We are looking for a crystal among 14 crystals that contain niobium whose maximum zone-centre phonon frequency without LO shift is 229.27 cm⁻¹ to within 20.00 cm⁻¹. The maximum zone-centre phonon frequency without LO shift is calculated for one candidate after another, using LDA in SIESTA 5.4.2. The following table gives, for each candidate, the volume per atom found in earlier calculations.

```
candidate         structure  volume per atom (Å³)
ZrNbN2                P-6m2                10.941
NbC             zinc blende                13.687
NbPBr                 P-6m2                19.001
KNbO3      cubic perovskite                12.434
HfNb3                 P-6m2                18.329
Nb2AlC             P6_3/mmc                14.115
NbC                 WC type                11.229
NbFeSb         half-Heusler                16.861
TaNbP2                 Imm2                15.263
NbVN2                 P-3m1                 9.425
NbNiSi         half-Heusler                14.497
TaNbP2                 Pmm2                15.280
NbVC                   P3m1                12.078
Nb2CuAg                P4mm                15.697
```

Earlier results for crystals that contain niobium show that those with a larger volume per atom mostly have a lower maximum zone-centre phonon frequency without LO shift. We used this to guide our choice of candidates.

1. First we calculate NbNiSi, which gives 317.89 cm⁻¹.
2. That is too high. The next candidate should have a larger volume per atom, so we choose Nb2CuAg, with 15.697 Å³, and obtain 216.01 cm⁻¹.

This crystal is therefore the one we set out to find, with 229.27 cm⁻¹ as the target, and no further candidates needed checking.